We want the pressure at which W4Te3S5 (Pm) has a mean nearest-neighbour distance of 2.4805 Å, with a tolerance of 0.0007 Å. Each run is a PBE+D3(BJ) calculation in VASP. For this question, the set of allowed settings is fixed: 0, 1, 2, 3 and 4 GPa.

We start at 0 GPa. The result is 2.4893 Å. At this point the result is too high. It is known that pressure usually brings the atoms closer together. Applying this, the next setting is 2 GPa, and the run gives 2.4821 Å. Continuing in the same direction, we run at 3 GPa. The result is 2.4787 Å. The search ends without a match. The target of 2.4805 Å lies between the results for the neighbouring settings 2 GPa and 3 GPa, but neither result is within the tolerance. The closer of the two is 2 GPa, with 2.4821 Å. A straight line between the two results reaches the target at about 2.5 GPa.

All runs from this section are collected in the following table, in the order they were carried out.

\begin{tabular}{lr}
\hline
pressure (GPa) & mean nearest-neighbour distance (Å) \\
\hline
0 & 2.4893 \\
2 & 2.4821 \\
3 & 2.4787 \\
\hline
\end{tabular}